Question for this entry: which of the 13 crystals that contain tin reaches a band gap of 3.361 eV (within 0.100 eV)? Each candidate gets its own PBE calculation in Quantum ESPRESSO 7.5.

Earlier calculations give the following formation energies for the candidates:

```
candidate,structure,formation energy (eV/atom)
LaCu2Sn2,P4/nmm,-0.4652
Sn3Sb4,P6_3/m,0.1835
Si3Ge2Sn5,R3m,0.1204
Li2MgGe2Sn,R3m,-0.2349
Zr2TiSnS8,C2/m,-1.1361
Sn2Se3S,R-3m,-0.3363
ZnSnN2,R3m,0.1569
TiSiSn2O8,Pm,-2.1241
MgSnO2,P3m1,-1.6788
ZrHf2SnO8,Pm,-2.9130
Ba3ZrHfSnO9,Amm2,-2.9139
Si3Sn,R3,0.1148
SnSe2,P6_222,-0.1425
```

Earlier results for crystals that contain tin show that those with a higher formation energy mostly have a smaller band gap. I use this to choose the next candidate.

For MgSnO2, the first candidate, the result is 0.296 eV. That falls short, so I went to a lower formation energy with Ba3ZrHfSnO9 (−2.9139 eV/atom): 3.426 eV. That matches 3.361 eV within tolerance, so I have my crystal.